Runs at different values of the share of Si replaced by Sn were performed with MACE-MPA-0 in MACE 0.3.16 in order to bring the mean nearest-neighbour distance of Si3Ge3N8 (C2) to 1.854 Å, within 0.006 Å. The set of settings for which runs are possible is limited to 0, 33.3, 66.7 and 100 %.

The search is started at 0 %, which yields 1.776 Å. A value that was too low was obtained at the extreme setting used first, so that only one side of the range was left to be searched. The calculation with 66.7 % gave 1.854 Å. This is within the tolerance of the target, 1.854 Å, and the search was ended after two runs.